## Screening of crystals of space group Pm for a target effective hole mass

Among 8 crystals of space group Pm, a crystal with an effective hole mass of 1.10 mₑ (tolerance 0.04 mₑ) was sought. Each candidate was calculated in turn with PBE in Quantum ESPRESSO.

The table below records the minimum direct gap of each candidate, as obtained in earlier calculations.

| candidate | minimum direct gap (eV) |
|---|---|
| ZrSi4GeN8 | 2.613 |
| BeCd2HgS4 | 0.966 |
| BeCd2HgSe4 | 0.436 |
| Ga2BAsN4 | 1.665 |
| Al8As7P | 1.463 |
| AlGa2TlP4 | 0.691 |
| BeCd2HgTe4 | 0.555 |
| Al2Ga6P7N | 0.754 |

Among crystals of space group Pm, earlier data showed minimum direct gap and effective hole mass mostly rising together: a larger minimum direct gap usually meant a larger effective hole mass. Candidates were picked accordingly.

The first candidate was BeCd2HgTe4, with an effective hole mass of 0.14 mₑ.

With the result too low, the search moved to a larger minimum direct gap: ZrSi4GeN8 (2.613 eV), which gave 1.26 mₑ.

The value was above the target. Al8As7P followed, with a smaller minimum direct gap of 1.463 eV, and yielded 0.24 mₑ.

The value was below the target. Ga2BAsN4 followed, with a larger minimum direct gap of 1.665 eV, and yielded 0.88 mₑ.

The search was closed after four runs with no crystal found. The guiding rule and the results placed the required minimum direct gap between 1.665 eV and 2.613 eV. No remaining candidate had a minimum direct gap in that interval. The nearest value recorded was 1.26 mₑ, for ZrSi4GeN8.